# Selecting from crystals that contain gallium by band gap

The task: find, among 9 crystals that contain gallium, a crystal whose band gap equals 0.69 eV to within 0.05 eV. LDA (VWN) calculations in FLEUR handle one candidate at a time. The structures come from a prior relaxation with rev-vdW-DF2. The mean atomic mass is known beforehand for every candidate, as the table shows.

```
candidate,mean atomic mass (u)
GaGe2BiTe5 (P3m1),118.0
GaB3P2N2 (P-6m2),24.0
Ga2Ge2O5 (P-3m1),40.5
Ga2Ge2Se5 (P-3m1),75.5
Ga2PF (R3m),47.4
GaInGe2Te5 (R3m),107.5
GaGe2SbTe5 (P3m1),108.3
GaN (P6_3/mmc),41.9
Ga2PCl (R3m),51.5
```

Earlier results on crystals that contain gallium guide the search. In that group, crystals whose mean atomic mass is higher mostly have a smaller band gap.

The search begins with GaGe2SbTe5 and obtains 0.00 eV. The result falls short of the target. Next comes Ga2Ge2Se5, whose mean atomic mass is lower at 75.5 u, and it yields 0.00 eV. Too low, so we turn to a lower mean atomic mass and pick Ga2Ge2O5 (40.5 u). The result is 0.68 eV. This meets the target 0.69 eV, so this crystal is the one we look for. The search ends after three runs.